I wanted to know at which share of Se replaced by S the band gap of GaSe (single layer) would come to 2.11 eV, within 0.03 eV. This was worked out with PBE calculations in GPAW. For this question, the available settings were 0, 25, 50, 75 and 100 %, and each run used one of these values.

A first run was made at 100 %. It gave 2.34 eV. The value from the first run was too high, and that run had been made at one end of the range of settings. This left only settings on one side, and of these 50 % was run next, giving 2.01 eV.

A linear estimate from the last two runs put the target at about 65 %. The closest setting available was 75 %, and the run there gave 2.17 eV. The results for 50 % and 75 %, two neighbouring settings, bracketed 2.11 eV, but neither was close enough. The search therefore ended without a match. 75 % was the closest, giving 2.17 eV, and a straight line between the two points crossed the target near 66 %.